## Which biaxial strain in the (111) plane gives Ni2SiO4 (spinel) the wanted strain normal to the plane

I looked for the biaxial strain in the (111) plane that gives Ni2SiO4 (spinel) a strain normal to the plane of -2.2 %, allowing 0.2 % either way. The calculations use PBEsol in VASP. The available runs cover -2.4, -1.2, +1.2 and +2.4 % and nothing in between.

My first calculation is at -2.4 %. It gives 2.5 %. At this point the value was too high, and it is known that a crystal that is stretched in a plane usually gets thinner across it. Following that, I tried +1.2 %, which gave -1.2 %. The linear estimate from the last two points is +2.2 %. I take +2.4 % as the nearest available setting. It gives -2.3 %. That is within the tolerance, so I ended the search here after three runs.